The aim is to establish the strain along [0001] under uniaxial stress for which the density of Li2NbBiO6 (R3) lies within 0.01 g/cm³ of 5.97 g/cm³. To this end, runs at several settings were made with LDA in Quantum ESPRESSO. Calculations can be performed only at the following settings: -1, 0, +1 and +2 %.

The first run, at 0 %, gives 6.07 g/cm³. The value obtained so far is too high. Since stretching a crystal usually lowers its density, the next run is made at +2 %, which gives 5.97 g/cm³. The run at +2 %, giving 5.97 g/cm³, satisfies the target of 5.97 g/cm³. In all, two runs were made.